# Finding the pressure that gives LaTiSO2 (P4/mmm) the wanted change in volume per atom

Using PET-OMat-S in UPET, we look for the pressure at which LaTiSO2 (P4/mmm) has a change in volume per atom of -4.2 %, give or take 0.2 %. Calculations are only available at the following settings: 2, 4, 6 and 8 GPa.

To begin with, we calculate at 4 GPa and get -2.9 %. We are above the target but do not yet know which way to go, so we also run at 8 GPa. That gives -5.3 %.

A linear estimate based on the last two runs gives about 6.2 GPa. The closest available choice is 6 GPa, which yields -4.1 %. This meets the target of -4.2 % within the tolerance, so no further runs are needed.